Our goal here is a strain normal to the plane of 1.124 % for CuAs2O4 (P4_2/mbc), within 0.090 %. We vary the biaxial strain in the (110) plane and calculate each setting with PET-OMat-S+D3(BJ) in UPET. Here the calculations cover -1.5, -0.75, +0.75 and +1.5 % and no other settings.

Our first try is at +0.75 %, and it comes out at -0.389 %.

Right now we are too low. Here the physics helps: a crystal that is stretched in a plane usually gets thinner across it. That points us to -1.5 %, which gives 1.138 %. That is within the tolerance, so we stop here after two runs.